Using MACE 0.3.16 with MACE-MPA-0, we calculate the mean nearest-neighbour distance of 13 crystals of space group R3m that contain oxygen, one at a time, until one reaches 2.06 Å within 0.02 Å.

Each candidate's mean atomic mass is already available, as shown below.

```
candidate  mean atomic mass (u)
ScZnGaO4                     35
MgGaInO4                     39
CsRbCl2O6                    39
GdYO2                        70
BaCO3                        39
CdCoO2                       51
PbZrO3                       69
TiSbO3                       44
InAgO2                       64
Mg4Se3O                      44
YAsO3                        42
MgZn4O5                      37
HfSi2GeO8                    36
```

Earlier results for crystals of space group R3m that contain oxygen show that those with a higher mean atomic mass mostly have a larger mean nearest-neighbour distance, which guides our choice among them. We start with MgZn4O5, which gives 2.00 Å. The value is too low, and MgGaInO4, having a higher mean atomic mass of 39 u, is therefore examined. It gives 2.01 Å. Since the value falls short, we try YAsO3, whose mean atomic mass is higher at 42 u. It gives 1.90 Å. Against expectation, YAsO3 moved the result away from the target. The mean atomic mass is clearly only part of the picture, and we continue. Since the value falls short, we try CdCoO2, whose mean atomic mass is higher at 51 u. It gives 2.05 Å. This crystal is the one we were looking for, and the search ends here after four runs.